The biaxial strain in the (100) plane at which Bi3SbTe5Se (Cm) reaches the mean nearest-neighbour distance I was after

For Bi3SbTe5Se (Cm), I searched for the biaxial strain in the (100) plane that sets its mean nearest-neighbour distance to 3.0691 Å, within 0.0020 Å, using PBE+D3 in CP2K 2026.2. Only the following settings could be computed: -1, 0, +1 and +2 %.

I began with 0 %, which gives 3.0483 Å. So far the value was too low. It is well established that stretching a crystal usually moves its atoms apart, so the next setting to try was +2 %, and it gave 3.0689 Å. That is close enough to the target of 3.0691 Å, so the search ends after two runs.